At which thickness of a film with (010) faces does the band gap of Mg2SeS (Pmmn) come to 1.921 eV? The tolerance is 0.030 eV. Runs are done with LDA in SIESTA. Relaxation of the structures preceded these runs and used PBEsol. The choice is limited to 5.3, 10.6, 16 and 21.3 Å. Runs at other settings are not possible.

Run 1, at 16 Å: 1.786 eV. The value lies below the target. A second run at 21.3 Å should show the direction. It gives 1.746 eV. The last step went the wrong way. The next run is at 10.6 Å, on the other side. It gives 1.905 eV. Done. 10.6 Å, with 1.905 eV. Total: three runs.

All runs are listed below in the order they were made.

```
thickness (Å)	band gap (eV)
16	1.786
21.3	1.746
10.6	1.905
```